Among 11 crystals of four elements, we look for one with a band gap of 5.738 eV ± 0.200 eV. Candidates are calculated one by one with r2SCAN in VASP. Structures had been relaxed with PBE before these calculations. Already known for every candidate is its mean atomic mass:

```json
[
  {"candidate": "ZnPbTeS", "structure": "Pmmn", "mean atomic mass (u)": 108},
  {"candidate": "MnFe3CoPt3", "structure": "P-4m2", "mean atomic mass (u)": 108},
  {"candidate": "Al4NiCu2Pt", "structure": "Pmmm", "mean atomic mass (u)": 61},
  {"candidate": "LaIn3B4O12", "structure": "R32", "mean atomic mass (u)": 36},
  {"candidate": "Hf2Ti3Nb3Si8", "structure": "Pmm2", "mean atomic mass (u)": 63},
  {"candidate": "RbPH2O4", "structure": "P2_1/m", "mean atomic mass (u)": 23},
  {"candidate": "K2Pb2CS", "structure": "P3m1", "mean atomic mass (u)": 89},
  {"candidate": "ZrSi5Ge3C3", "structure": "P3m1", "mean atomic mass (u)": 40},
  {"candidate": "LuGaAg2O4", "structure": "P-1", "mean atomic mass (u)": 66},
  {"candidate": "CsBiP2Se6", "structure": "P2_1", "mean atomic mass (u)": 88},
  {"candidate": "ZrHfTi2O8", "structure": "P-4m2", "mean atomic mass (u)": 41}
]
```

In earlier results for crystals of four elements, mean atomic masses and band gaps mostly move in opposite directions. A higher mean atomic mass thus suggests a smaller band gap. Starting with Al4NiCu2Pt, the calculation gives 0.000 eV. To raise the result, the next crystal has a lower mean atomic mass: RbPH2O4, 23 u, giving 5.614 eV. That is the crystal we were looking for, found after two runs.